Matching a wanted electron affinity within films with (010) faces

The task is to find, among 12 films with (010) faces, a crystal whose electron affinity is 7.23 eV within 0.20 eV. Calculations with PBEsol in the unnamed code treat one candidate after another. For each candidate, the band gap is already known from previous calculations:

| candidate | crystal structure | film | band gap (eV) |
|---|---|---|---|
| AlGa3As2P2(010) | Cm | 9.8 Å | 0.76 |
| In5Sb2AsP2(010) | Cm | 8.7 Å | 0.96 |
| AlGa4As4P(010) | Cm | 6.0 Å | 0.19 |
| CaF2(010) | Pnma | 8.9 Å | 6.60 |
| PbO2(010) | Pbcn | 14.8 Å | 0.16 |
| KClO3(010) | P2_1/m | 8.4 Å | 5.04 |
| AlGaIn4As6(010) | Cm | 6.3 Å | 0.37 |
| HfTiSe4(010) | Pc | 19.4 Å | 0.25 |
| BaMgF4(010) | Cmc2_1 | 21.9 Å | 6.68 |
| TlAgTe(010) | Pnma | 4.8 Å | 0.41 |
| Mg5Se2S3(010) | Cm | 8.2 Å | 2.96 |
| Mg2Zn4Te3S3(010) | Cm | 6.2 Å | 2.40 |

Earlier results for films with (010) faces show that those with a larger band gap mostly have a smaller electron affinity. This guides the choice among the candidates.

The first candidate is Mg5Se2S3(010), with an electron affinity of 3.35 eV. Too low. The next candidate should have a smaller band gap, so we take AlGa4As4P(010) (0.19 eV). Its result is 4.97 eV. The result is below the target. We turn to PbO2(010), whose band gap is smaller at 0.16 eV, and obtain 7.15 eV. This result lies within the tolerance, which identifies the crystal being searched for.